At which pressure does the lattice parameter b of GaNi2Cu2Ag3 (Pmmm) come to 3.908 Å, within 0.006 Å? We answer this with PET-MAD-S 1.6 calculations in UPET 0.3.1. Runs are available at 0, 3, 6, 9 and 12 GPa and at no other setting.

Our first run uses 0 GPa and returns 3.999 Å. With the value too high, the study turns to the side that the physics favours, because pressure usually shortens the lattice parameters. It runs 6 GPa and obtains 3.933 Å. A straight line through the last two runs reaches the target at about 8.3 GPa. The nearest available setting, 9 GPa, gives 3.906 Å. The result lies within the tolerance, which ends the search after three runs.